**Searching among crystals that contain oxygen for a chosen effective electron mass**

To find a crystal among 14 crystals that contain oxygen whose effective electron mass is 0.819 mₑ, within 0.030 mₑ, we run PW91 calculations in VASP 6.6.1 for one candidate at a time. The crystal structures had been relaxed beforehand with r2SCAN. For each candidate the band gap is already known from earlier calculations. These values are collected below.

| candidate | structure | band gap (eV) |
|---|---|---|
| BaCu2O2 | I4_1/amd | 1.4 |
| VAgO3 | Fd-3m | 0.5 |
| Zn2SiSnO6 | R3 | 2.5 |
| Na2NbBiO6 | Fm-3m | 1.0 |
| K2NbBiO6 | Fm-3m | 0.6 |
| Ge3Sn9O16 | C222 | 1.5 |
| La3YZr4O14 | R-3m | 3.7 |
| SrCaZr2O6 | P4/mmm | 3.3 |
| Sr2NbAlO6 | P4/mmm | 0.5 |
| AgPO3 | Fd-3m | 0.6 |
| Hf2TiO6 | P-3m1 | 1.8 |
| LaYZr2O7 | Imma | 3.4 |
| ZrHf2O6 | P-3m1 | 3.5 |
| Hf2SnO6 | P-3m1 | 2.7 |

The choice is guided by a trend seen in earlier results for crystals that contain oxygen: a larger band gap mostly comes with a larger effective electron mass.

A first calculation for Na2NbBiO6 yields an effective electron mass of 0.264 mₑ.

The result is too low. Following the rule of thumb, we pick Zn2SiSnO6, which has a larger band gap of 2.5 eV, and obtain 0.265 mₑ.

This is too low, so we turn to a crystal with a larger band gap: La3YZr4O14, with 3.7 eV. It gives 0.884 mₑ.

The last two results, taken along a straight line, point to a band gap of about 3.6 eV. Among those left, ZrHf2O6 with 3.5 eV is nearest, and it gives 1.029 mₑ.

The result for ZrHf2O6 moved away from the target, against the rule of thumb, so the band gap is evidently not all that matters. Since the result is too high, we move to SrCaZr2O6, whose band gap of 3.3 eV is smaller. Its result is 0.509 mₑ.

Following a straight line through the previous two results leads to a band gap of about 3.4 eV, so the next candidate is LaYZr2O7, at 3.4 eV. It gives 0.803 mₑ.

For LaYZr2O7 we obtain 0.803 mₑ, which meets the target. The search needed six runs.